# Crystals that contain indium: which one has the wanted minimum direct gap

Among 13 crystals that contain indium, one with a minimum direct gap of 0.58 eV is sought, within 0.05 eV. The candidates are calculated one by one with r2SCAN in the unnamed plane-wave code.

The following values of the volume per atom were calculated earlier. There is one per candidate.

| candidate | structure | volume per atom (Å³) |
|---|---|---|
| Ga2In2AsP3 | Pmm2 | 23.522 |
| Sc2GaInN4 | P2_1/m | 11.220 |
| GaInAsP | Cm | 24.174 |
| Y2Sc3Al2InN8 | Pmm2 | 11.701 |
| Ga4In3As7 | R3m | 25.196 |
| InCu2BS4 | I-4 | 17.464 |
| AgInTe2 | I-42d | 34.092 |
| ZnGaIn3CdO8 | R3m | 12.701 |
| In6AsP5 | C222 | 26.195 |
| Lu3InN4 | I4/mmm | 13.206 |
| GaIn5AsP5 | Pmm2 | 25.216 |
| Ba2TaInO6 | Fm-3m | 14.319 |
| Y2Al2InN5 | R3m | 11.690 |

Earlier results for crystals that contain indium show a trend. Those with a larger volume per atom mostly have a smaller minimum direct gap. This trend guides the choice of candidates. The first crystal tried is Ba2TaInO6, with a minimum direct gap of 4.84 eV. This lies above the target. Next is AgInTe2, whose volume per atom is larger, at 34.092 Å³. Its result is 0.55 eV. The result is within the tolerance of the target. This crystal is the answer, found after two runs.